We want to find the biaxial strain in the (0001) plane at which the band gap of LiAlO2 (R-3m) reaches 6.47 eV, within 0.06 eV. To answer this, we run calculations with PBE in the unnamed code. Only the settings -2.4, -1.2, 0, +1.2 and +2.4 % are open to us for calculations.

At 0 %, our first run yields 6.17 eV.

Because the result is too low and one run gives no direction, we add a run at +2.4 %, which yields 5.50 eV.

Drawing a straight line through the last two results, we place the target at about −1.1 %. At −1.2 %, the nearest setting we can use, the result is 6.51 eV.

This lies within the tolerance of the target, so the search ends after three runs.